## Strain along [001] under uniaxial stress required for a target mean nearest-neighbour distance in Si2GeSn (Pmm2)

At which strain along [001] under uniaxial stress does Si2GeSn (Pmm2) have a mean nearest-neighbour distance of 2.451 Å, within 0.001 Å? This is determined with PBEsol calculations in ABINIT. Permitted settings for the runs are 0, +1, +2 and +3 %. Intermediate values are not available.

The search begins at 0 %, with a result of 2.448 Å. The value is too low. Since stretching a crystal usually moves its atoms apart, the next run uses +2 %, which gives 2.454 Å. A straight-line estimate gives about +1.0 %. The nearest setting, +1 %, yields 2.451 Å. The target is met within the tolerance, which ends the search.